### Search among sheets that contain oxygen for a target energy above the bulk

Among 9 sheets that contain oxygen, one with an energy above the bulk of 0.26 J/m² ± 0.01 J/m² is to be found. rVV10 calculations in the unnamed code are made for one candidate at a time.

From earlier calculations, the following values of layer spacing are available for the candidates:

```
candidate	form	layer spacing (Å)
PdPtTe4O10	2 layers	5.074
NbBr2O	2 layers	6.713
MnCrAl2Cl4O4	2 layers	7.797
MgGeSn2O4	2 layers	4.771
AuHO2	5 layers	3.363
NiIClO8	2 layers	7.312
HfW2O8	2 layers	5.903
Tl2O	4 layers	6.367
Al2Si4O11	2 layers	9.335
```

The candidates were chosen with the help of a trend seen in earlier results for sheets that contain oxygen: where the layer spacing is larger, the energy above the bulk is mostly lower.

1. The first candidate is AuHO2, for which 0.47 J/m² is obtained.
2. The result is above the target. PdPtTe4O10, whose layer spacing is larger (5.074 Å), is calculated next, and 0.91 J/m² is obtained.
3. For PdPtTe4O10, the value moved away from the target, contrary to the rule of thumb. The layer spacing is therefore not the only factor, and the search goes on. With the result above the target, Al2Si4O11 is calculated next, as its layer spacing of 9.335 Å is larger. This yields 0.26 J/m².

The search is complete at this point. The crystal sought is this one, found after three runs.